Calculations with PBEsol in GPAW 26.7.0 were used to establish at which biaxial strain in its plane the ionisation energy of MnBi2Te4 (single layer) comes to 4.595 eV, with a tolerance of 0.010 eV. Runs can be carried out at -0.8, 0, +0.8 and +1.6 % and at no other settings.

The first run, at 0 %, gave 4.658 eV.

As the result lies above the target and the trend is not yet known, a second point was calculated at +0.8 %, with the result 4.726 eV.

From a straight line through the last two points, the target is expected at approximately -0.74 %, so the nearest available setting, -0.8 %, was used next, giving 4.590 eV.

This is within the tolerance of the target, and the search was ended after three runs.